At which thickness of a film with (11-20) faces does the band gap of Mg4Se3S (P-6m2) come to 2.91 eV, within 0.02 eV? The following runs with r2SCAN in the unnamed code settle this. The available settings are 4.5, 6.7, 8.9 and 11.1 Å. Calculations at any other setting cannot be requested.

Our first setting is 4.5 Å. The result is 3.23 eV. The first run used the setting at one end of the available range, and its result was too high. That leaves only the settings on one side, so the workflow moves on to 6.7 Å, which gives 2.96 eV.

The last step went the right way but not far enough, so the next run is at 8.9 Å, further on. It gives 2.92 eV. The result is within the tolerance, which ends the search.